## Selection from crystals that contain vanadium by density

Which of 12 crystals that contain vanadium has a density of 10.7 g/cm³, within 0.3 g/cm³? The density is calculated for one candidate at a time with PBE in VASP.

The mean atomic mass of each candidate is already known and is listed below.

| candidate | structure | mean atomic mass (u) |
|---|---|---|
| V3NiMo | Pm-3m | 61 |
| RbV2 | P6/mmm | 62 |
| TaVN2 | P4/mmm | 65 |
| VAl3F | P4mm | 30 |
| V2F | cubic Laves | 40 |
| VSi2 | P6/mmm | 36 |
| CaV2 | fluorite | 47 |
| VHg2 | P6_3/mmc | 151 |
| V2Tl | cubic Laves | 102 |
| VSi2 | P6_222 | 36 |
| V3AlN4 | P-43m | 29 |
| HfV2N3 | P4mm | 54 |

Trend from earlier results, limited to crystals that contain vanadium: higher mean atomic mass, mostly higher density. Candidates are picked accordingly. The first candidate is VHg2, with a calculated density of 12.8 g/cm³. Too high. The next choice is TaVN2, whose mean atomic mass is lower at 65 u. It yields 10.8 g/cm³. This crystal meets the criterion, so no further candidates are checked.